**Density of KSrCO3F (P-6m2) as a function of biaxial strain in the (11-20) plane**

At which biaxial strain in the (11-20) plane does KSrCO3F (P-6m2) have a density of 2.882 g/cm³, within 0.006 g/cm³? To be answered by PBE calculations in SIESTA. Runs are available only at 0, +1, +2 and +3 %.

First run at +3 % gives 2.806 g/cm³.

Because stretching a crystal usually lowers its density, a value that is too low calls for a step toward +1 %. Run at +1 %: 2.886 g/cm³.

That meets the tolerance. No further runs needed.

Interpolated setting for exactly 2.882 g/cm³: about +1.10 %.